Searching crystals that contain molybdenum for a target density

We look for a crystal among 14 crystals that contain molybdenum whose density is 5.94 g/cm³, to within 0.20 g/cm³. Each candidate is calculated separately with PET-MAD-S 1.6+D3(BJ), using UPET. We already know the mean atomic mass of all candidates, as listed here.

| candidate | structure | mean atomic mass (u) |
|---|---|---|
| MoSeS | P-6m2 | 68.99 |
| NaLiTiMoO6 | R3 | 26.97 |
| MoTeS | P6_3mc | 85.20 |
| WMo3SeS7 | P3m1 | 64.59 |
| WMoTeSe3 | Pmc2_1 | 107.38 |
| WMoSe4 | P-6m2 | 99.28 |
| WMo3S8 | Pmm2 | 60.68 |
| WMoTeS3 | P3m1 | 83.93 |
| W2Mo2Se7S | P3m1 | 95.37 |
| TiMoN2F4 | Amm2 | 30.98 |
| WMoSe3S | P2_1/m | 91.46 |
| WMoTe4 | P-6m2 | 131.70 |
| Mo2Se3S | P-6m2 | 76.81 |
| WMo3Se5S3 | P3m1 | 80.23 |

Previous results for crystals that contain molybdenum suggest a rule we can use here: a higher mean atomic mass mostly comes with a higher density. We pick candidates accordingly.

The first calculation, for W2Mo2Se7S, gives 7.79 g/cm³. The result is above the target. We therefore choose a candidate with a lower mean atomic mass, namely WMo3S8 (60.68 u), and obtain 5.64 g/cm³. From a linear estimate through the two most recent results, the target should lie at a mean atomic mass of about 65.52 u. The next candidate is WMo3SeS7, with 64.59 u, and it gives 5.92 g/cm³. This crystal is therefore the one we were looking for, and the search ends after three runs.